Using r2SCAN in GPAW, we calculate the uniaxial stress of Li5PS4Cl2 (Amm2) at several settings of the strain along [010] under uniaxial stress, looking for the one that gives 0.3 GPa within 0.1 GPa. Runs are available at -1.5, -0.75, +0.75 and +1.5 % and at no other settings.

Starting at −0.75 %, the calculation returns −0.3 GPa. It helps to recall that more stretching needs more tensile stress. With the value too low, this points us toward +1.5 %, which gives 0.6 GPa.

A straight line through the last two runs reaches the target at about +0.75 %. The nearest available setting is +0.75 %, which gives 0.3 GPa. That is within the tolerance, and no further runs are needed.